We search for the share of Si replaced by Ge that gives Si3N4 (P6_3/m) a volume per atom of 12.288 Å³ within 0.100 Å³. The volume per atom is calculated with PET-OMat-S in UPET 0.3.1. Only the settings 0, 33.3, 50, 83.3 and 100 % are available for calculation.

A first calculation at 0 % gives 10.616 Å³. At the starting setting, which lies at one end of the range, the value came out too low. All remaining candidates lie on one side of this setting. Of these, 50 % was run next. Its result is 11.623 Å³.

Drawing a straight line through the last two runs gives about 83 %. At 83.3 %, the nearest available setting, the result is 12.334 Å³. The target is met at 83.3 %, with 12.334 Å³. In total, three runs were made.